Target: a density of states near the Fermi level of 0.97 states/eV per atom, within 0.02 states/eV per atom. Candidates: 10 films that contain tantalum. Method: PBEsol in the unnamed code, one candidate per run. Earlier calculations give the mean nearest-neighbour distance of each candidate:

```json
[
  {"candidate": "Ta2Nb2C3(11-20)", "crystal structure": "R3m", "film": "6.2 Å", "mean nearest-neighbour distance (Å)": 2.07},
  {"candidate": "HfTaC2(11-20)", "crystal structure": "R-3m", "film": "6.4 Å", "mean nearest-neighbour distance (Å)": 2.11},
  {"candidate": "Ta8W(100)", "crystal structure": "I4/mmm", "film": "19.6 Å", "mean nearest-neighbour distance (Å)": 2.76},
  {"candidate": "Ta4N5(001)", "crystal structure": "I4/m", "film": "6.4 Å", "mean nearest-neighbour distance (Å)": 2.05},
  {"candidate": "Ta2NbSi2Ge4(001)", "crystal structure": "C222", "film": "6.7 Å", "mean nearest-neighbour distance (Å)": 2.63},
  {"candidate": "TaMoN(110)", "crystal structure": "P4/nmm", "film": "6.5 Å", "mean nearest-neighbour distance (Å)": 2.12},
  {"candidate": "TiTaAl2Ag4(110)", "crystal structure": "–", "film": "8 Å, Ta at the surface", "mean nearest-neighbour distance (Å)": 2.67},
  {"candidate": "Ta3CN2(010)", "crystal structure": "Cm", "film": "5.9 Å", "mean nearest-neighbour distance (Å)": 2.09},
  {"candidate": "Ta18Al19Ge2(10-11)", "crystal structure": "–", "film": "13 Å, Ge at the surface", "mean nearest-neighbour distance (Å)": 2.63},
  {"candidate": "Ta10B3P5C2(11-20)", "crystal structure": "–", "film": "8 Å, C at the surface", "mean nearest-neighbour distance (Å)": 2.25}
]
```

Earlier results for films that contain tantalum show that a larger mean nearest-neighbour distance mostly goes with a higher density of states near the Fermi level. This guides the choice. The search begins with TaMoN(110), which gives 0.55 states/eV per atom. Since this is too low, a crystal with a larger mean nearest-neighbour distance is taken next: TiTaAl2Ag4(110), with a mean nearest-neighbour distance of 2.67 Å, which gives 0.65 states/eV per atom. Since the value is too low, we try Ta8W(100). Its mean nearest-neighbour distance of 2.76 Å is larger. The result is 0.98 states/eV per atom. This is the crystal sought. In total, three runs were made.